# Adjusting strain along [001] under uniaxial stress to obtain a given volume per atom for WMo2Si6 (C222)

I want to find the strain along [001] under uniaxial stress at which WMo2Si6 (C222) has a volume per atom of 13.222 Å³, within 0.007 Å³. For this, I run r2SCAN calculations in GPAW. The protocol allows runs at -2.4, -1.6, -0.8 and 0 % and at no other settings.

Run 1 is at 0 %. It gives 13.373 Å³.

The last run left the value too high. Given that stretching a crystal usually gives it more volume, the next setting should be -1.6 %. With it I get 13.272 Å³.

A straight line through the last two runs reaches the target at about -2.39 %. The nearest available setting is -2.4 %, which gives 13.223 Å³.

This is within the tolerance, so I stop here.